# Finding the right pressure for a chosen mean nearest-neighbour distance in Cu2SbBr (P3m1)

The task is to find the pressure at which Cu2SbBr (P3m1) has a mean nearest-neighbour distance of 2.4403 Å, within 0.0009 Å, using PBE+D3(BJ) calculations in VASP. The calculations can only be run at a fixed set of settings: 0, 0.5, 1 and 2 GPa.

A first calculation is made at 0 GPa. It returns 2.4575 Å. It is well established that pressure usually brings the atoms closer together. Given that the current value is too high, 0.5 GPa is the natural next choice, and it yields 2.4535 Å. A straight line through the last two runs reaches the target at about 2.15 GPa. The nearest available setting is 2 GPa, which gives 2.4403 Å. This lands close enough to the target of 2.4403 Å, and the search stops there.